Tuning the volume per atom of Ta4WC5 (I4/m) by strain along [001] under uniaxial stress

Which strain along [001] under uniaxial stress gives Ta4WC5 (I4/m) a volume per atom of 10.80 Å³, within 0.02 Å³? Runs with PET-OMAD-S in UPET 0.3.1 settle it. The search is limited to 0, +1.5, +3 and +4.5 %, as runs at other settings are not possible.

At +1.5 % the result is 10.91 Å³.

The value so far is too high. Since stretching a crystal usually gives it more volume, the next setting is 0 %. It gives 10.80 Å³. Close enough to the target. Search finished after two runs.